### Searching among crystals that contain lead for a crystal with a chosen longitudinal speed of sound

Which of 12 crystals that contain lead reaches a longitudinal speed of sound of 3.31 km/s, within 0.10 km/s? To answer this, the longitudinal speed of sound is computed with PBE in Quantum ESPRESSO 7.5 for one candidate at a time. Each candidate's mean atomic mass is already known and serves as a guide. The values are listed below.

```
candidate	structure	mean atomic mass (u)
SiPbO4	F-43m	49.88
Ba2TiPbO6	Fm-3m	62.57
ZrHfPb2O6	P4/mmm	78.01
HfPbO3	cubic perovskite	86.74
WPb2	P6_422	199.41
ZrSnPb2O6	P4/mmm	72.03
SrPbCl4	R-3m	72.77
PbCl2	fluorite	92.70
CaPbTe2	P4/mmm	125.62
SnPbTe2	P4/mmm	145.28
LaSnPb2	P4/mmm	168.00
Li4PbSe2I2	P4/mmm	71.86
```

Since, among crystals that contain lead, the longitudinal speed of sound has mostly been lower where the mean atomic mass is higher, the workflow takes this into account when choosing the next candidate. The first calculation, for Ba2TiPbO6, yields 5.74 km/s. Since the result lies above the target, a crystal with a higher mean atomic mass is taken next: LaSnPb2, at 168.00 u, which gives 2.90 km/s. From the last two points, a linear estimate suggests a mean atomic mass of roughly 152.78 u. The candidate nearest to this is SnPbTe2, with 145.28 u, and its result is 3.24 km/s. This crystal satisfies the target within the tolerance, which ends the search after three runs.